Required pressure for a given density of Ti2O (CdI2 type)

This memo records a search for the pressure at which Ti2O (CdI2 type) reaches a density of 5.07 g/cm³, give or take 0.01 g/cm³. All runs use PBE in CP2K 2026.2. For this check, calculations are possible at 0, 2, 4 and 6 GPa only, and I cannot add intermediate settings.

Starting point: 0 GPa, with a result of 5.02 g/cm³. It is known that pressure raises the density. The value I have is too low, so I stepped to 4 GPa on the appropriate side and obtained 5.12 g/cm³. From the last two runs, a linear estimate points to about 2.0 GPa, so I chose 2 GPa as the nearest available setting. It gives 5.07 g/cm³. That meets the target within tolerance. I ended the search after three runs.

The complete run log, in order of execution, is as follows.

```
pressure (GPa)	density (g/cm³)
0	5.02
4	5.12
2	5.07
```